Finding a target minimum direct gap among crystals of space group P3m1

Among 14 crystals of space group P3m1, we look for a minimum direct gap of 0.80 eV, to within 0.07 eV, running revPBE in GPAW for one candidate after another. Prior to these calculations, PBEsol was used to relax the structures.

Listed below: the known mean atomic mass of all candidates.

```
candidate	mean atomic mass (u)
CdZnS2	60.48
Al4GaIn7N12	47.89
ZnHgS2	82.52
Cd8Te3Se5	104.81
GaInN2	53.14
LuCuSbI	121.79
AlGaInP3	50.74
Si2Sn	58.29
MgCd2AsP	71.00
MgZn2HgS4	60.49
YAuTe2	135.27
Si3Ge	39.22
Al4GaB7N12	17.56
MgZnO2	30.42
```

Among crystals of space group P3m1, earlier results show that a higher mean atomic mass mostly goes with a smaller minimum direct gap, and the choice follows this.

1. The first candidate is Si2Sn, and its minimum direct gap comes out as 0.20 eV.
2. Below target, so the search moves to a lower mean atomic mass: Si3Ge at 39.22 u gives 0.84 eV.

This crystal is the one sought, matching 0.80 eV. The search ends after two runs.